We look among 13 crystals of space group P3_121 for a volume per atom of 11.7 Å³, within 1.0 Å³. The volume per atom is computed for a single candidate at a time, using r2SCAN in VASP.

The mean atomic mass of every candidate is already known. The table lists it.

```
candidate  mean atomic mass (u)
Cu                        63.55
Pd                       106.42
W                        183.84
Ta                       180.95
B                         10.81
Ag                       107.87
Ba                       137.33
Br                        79.90
Sn                       118.71
Ga                        69.72
HgTe                     164.09
Co                        58.93
Bi                       208.98
```

The choice follows a trend seen in earlier results for crystals of space group P3_121. In these crystals, the volume per atom mostly rises with the mean atomic mass. A higher mean atomic mass usually means a larger volume per atom. Bi comes first. It gives 34.4 Å³. Too high. Sn has a lower mean atomic mass, namely 118.71 u, so it comes next. It gives 28.5 Å³. To bring the value down, we need a lower mean atomic mass. Cu has 63.55 u and gives 11.5 Å³. That matches the target of 11.7 Å³. The search ends here, after three runs.